## Screening crystals of space group R3 by shear modulus

The task was to find, among 11 crystals of space group R3, one whose shear modulus was 67.04 GPa within 1.00 GPa. Candidates were calculated one at a time with SevenNet-0 in SevenNet. The table below lists the volume per atom of each candidate from earlier calculations.

```
candidate,volume per atom (Å³)
LuScAlInO6,12.83
Ni3SO6,9.29
Ti2AlGaO6,10.25
In6AsP5,26.73
Al6AsP5,21.26
Hf3Ge3N8,13.68
LaScAlBiO6,13.39
Sc3InO6,12.30
YGa3O6,11.11
Ga6AsP5,21.30
MgZn3Cd2O6,13.82
```

In earlier results for crystals of space group R3, the shear modulus was mostly lower when the volume per atom was larger. The candidates were chosen with this in mind.

1. For the first candidate, LuScAlInO6, the shear modulus came out as 63.64 GPa.
2. Too low: the next choice was YGa3O6, whose volume per atom was smaller at 11.11 Å³. The result was 60.31 GPa.
3. Against the rule, the result for YGa3O6 was further from the target. Factors other than the volume per atom played a part, and the search went on. To bring the value up, we picked Ni3SO6, with a smaller volume per atom of 9.29 Å³, and obtained 66.60 GPa.

It met the target of 67.04 GPa, so no further crystals were examined.